The question in this section is which of 13 crystals of space group Cm has a mean nearest-neighbour distance of 2.4029 Å, to within 0.0200 Å. The mean nearest-neighbour distance was calculated one candidate at a time with Tersoff in LAMMPS.

The mean atomic mass was already available for all the candidates and is listed below.

<table>
<tr><th>candidate</th><th>mean atomic mass (u)</th></tr>
<tr><td>Si5C3</td><td>22.1</td></tr>
<tr><td>SiGe11</td><td>68.9</td></tr>
<tr><td>Si13Ge</td><td>31.3</td></tr>
<tr><td>Si5Ge2</td><td>40.8</td></tr>
<tr><td>Si2Ge</td><td>42.9</td></tr>
<tr><td>Si3Ge13</td><td>64.3</td></tr>
<tr><td>Si5Ge3</td><td>44.8</td></tr>
<tr><td>Si3Ge5</td><td>55.9</td></tr>
<tr><td>Si7Ge5</td><td>46.6</td></tr>
<tr><td>Si7Ge</td><td>33.7</td></tr>
<tr><td>Si3C2</td><td>21.7</td></tr>
<tr><td>Si3Ge</td><td>39.2</td></tr>
<tr><td>Si4Ge</td><td>37.0</td></tr>
</table>

Previous results indicate that, for crystals of space group Cm, those with a higher mean atomic mass tend to have a larger mean nearest-neighbour distance as well. I used this to select the candidates.

The calculation for SiGe11, the first candidate, gives 2.4324 Å. The value is above the target, so the next candidate has a lower mean atomic mass. This is Si3Ge13 (64.3 u), which gives 2.4219 Å. This is close enough to 2.4029 Å to meet the tolerance, so this crystal is the one that was wanted.